We search 13 crystals that contain oxygen for one with an elastic constant C12 of 152.3 GPa. A deviation of up to 6.0 GPa is accepted. Each candidate is calculated in turn with r2SCAN in the unnamed plane-wave code. The volume per atom of every candidate is known from earlier calculations. It is shown below.

```
candidate	volume per atom (Å³)
ZrHfSi2O8 (I-4m2)	10.9
Gd2O3 (P-4m2)	16.3
RbClO3 (R3m)	17.3
SiO2 (rutile)	7.8
HfO2 (rutile)	12.6
CuO (zinc blende)	11.1
La4CdS6O (P6_3mc)	22.8
Sr2Ti2O5 (P4/mmm)	13.0
Rb2KTa3O9 (P3m1)	13.1
AlGaAu2O4 (R-3m)	11.6
Zn5CdS3O3 (P3m1)	16.3
Ba2TiPbO6 (P4/mmm)	14.3
Li2NbBiO6 (R-3)	11.2
```

For crystals that contain oxygen, earlier results link volume per atom and elastic constant C12. When the volume per atom is larger, the elastic constant C12 is mostly lower. This guides the search.

1. We start with Li2NbBiO6. The calculation gives 57.5 GPa.
2. The value is too low. We therefore choose a crystal with a smaller volume per atom. That crystal is SiO2, with 7.8 Å³. It gives 202.8 GPa.
3. The value is too high. We therefore choose a crystal with a larger volume per atom. That crystal is CuO, with 11.1 Å³. It gives 154.8 GPa.

This is within the tolerance of the target. This crystal is the one we were looking for.